Among 13 crystals of three elements, one with a band gap of 2.49 eV, within 0.20 eV, is sought. The band gap is obtained with PBEsol in CP2K, one candidate per run.

The mean atomic mass is already known for every candidate and is listed below.

| candidate | mean atomic mass (u) |
|---|---|
| VSbO4 (P4/nbm) | 39 |
| Al2AsP (Pmn2_1) | 40 |
| SiGeO4 (P2_1) | 27 |
| TaNbTe8 (P422) | 129 |
| YAgS2 (R-3m) | 65 |
| LiHF2 (R-3m) | 11 |
| TaMoSi2 (R-3m) | 83 |
| SrMgCl4 (P4/mmm) | 42 |
| NbBiO2 (R-3m) | 83 |
| TiWC2 (P-6m2) | 64 |
| HfTiO4 (P2_12_12_1) | 48 |
| Hf2Pb3O7 (I4/mmm) | 91 |
| Si2Ge3Sn (Cmc2_1) | 65 |

The candidates are crystals of three elements. For such crystals of three elements, earlier results link a higher mean atomic mass with a smaller band gap in most cases. The choice relies on this link. The first candidate is SiGeO4, with a band gap of 4.29 eV. The value exceeds the target, so the search moves to a higher mean atomic mass. HfTiO4, at 48 u, gives 2.59 eV. The result matches the target of 2.49 eV within the tolerance, so this crystal is the one sought.